Tuning the lattice parameter c of CaZn2O3 (P3m1) by pressure

At which pressure does the lattice parameter c of CaZn2O3 (P3m1) come to 8.07 Å? The tolerance is 0.01 Å. Runs are done with PBEsol in VASP 6.6.1. The available settings are 0, 3, 6 and 12 GPa. No others can be run.

First setting 6 GPa. The value comes out as 8.16 Å. The value so far is too high. It is known that pressure usually shortens the lattice parameters. So the next setting is 12 GPa. It gives 8.07 Å. This is close enough. The search is complete after two runs.